Candidates for a given band gap from crystals of space group P-4m2 that contain tin

This search covers 9 crystals of space group P-4m2 that contain tin. The target is a band gap of 0.18 eV, within 0.04 eV. vdW-DF-cx calculations in SIESTA are run for one candidate at a time.

The candidates and their mean nearest-neighbour distances, known from earlier calculations, are shown in the table below.

```
candidate  mean nearest-neighbour distance (Å)
Si7Sn                                   2.4129
SiSnC2                                  1.9996
ZrSnO4                                  2.0717
SiGe2Sn                                 2.5134
Ge2SnPb                                 2.7121
HfSnC2                                  2.1798
NbGe2Sn                                 2.5806
GeSnPb2                                 2.8293
HfSn3O8                                 2.0699
```

The choice of candidates follows a trend seen in earlier results for crystals of space group P-4m2 that contain tin. In these, a larger mean nearest-neighbour distance usually comes with a smaller band gap.

The first candidate is Ge2SnPb. Its band gap comes out as 0.00 eV. Too low, so we move to a smaller mean nearest-neighbour distance. The candidate is NbGe2Sn, at 2.5806 Å. The calculation yields 0.00 eV. The target is higher than this result. A candidate with a smaller mean nearest-neighbour distance is therefore chosen. SiGe2Sn, at 2.5134 Å, gives 0.00 eV. This is too low. A crystal with a smaller mean nearest-neighbour distance is next: Si7Sn, with 2.4129 Å. It gives 0.28 eV. The search ends here without a match. The results so far and the search rule place the wanted crystal at a mean nearest-neighbour distance between 2.4129 Å and 2.5134 Å. None of the untried candidates has a mean nearest-neighbour distance in that range. The closest result was that of Si7Sn, at 0.28 eV.